At which biaxial strain in the (10-10) plane does the mean nearest-neighbour distance of Cd4Hg4Te7Se (P3m1) reach 2.7511 Å, within 0.0008 Å? This was determined by Stillinger-Weber calculations in LAMMPS. The setting may take the values 0, +0.8, +1.6 and +2.4 % and no others.

A first calculation at +2.4 % gives a value of 2.7614 Å.

So far the value is too high. It is known that stretching a crystal usually moves its atoms apart. The search therefore continues with +1.6 %, and the result is 2.7564 Å.

The last two runs, joined by a straight line, point to approximately +0.75 %. At +0.8 %, the closest available setting, the value is 2.7516 Å.

The result is within the tolerance, so no further runs are needed. The search required three runs in total.